Question: which biaxial strain in the plane normal to [001] gives CdTe (zinc blende) a shortest interatomic distance of 2.827 Å, within 0.001 Å? It is answered by runs with r2SCAN in the unnamed code. Results can be obtained for -3, -2.5, -2, -1.5, -1, -0.5 and 0 %, and for no other settings.

A first calculation at −3 % yields 2.821 Å.

So far the result is too low, and stretching a crystal usually moves its atoms apart. This points to −2.5 % as the next setting. It gives 2.824 Å.

The straight line through the last two points meets the target near −2.00 %. Next, then, is −2 %, with 2.827 Å.

The search therefore ends here, after three runs, with a result close enough to 2.827 Å.

The table below collects every run from the steps above, in the order they were carried out.

| strain (%) | shortest distance (Å) |
|---|---|
| −3 | 2.821 |
| −2.5 | 2.824 |
| −2 | 2.827 |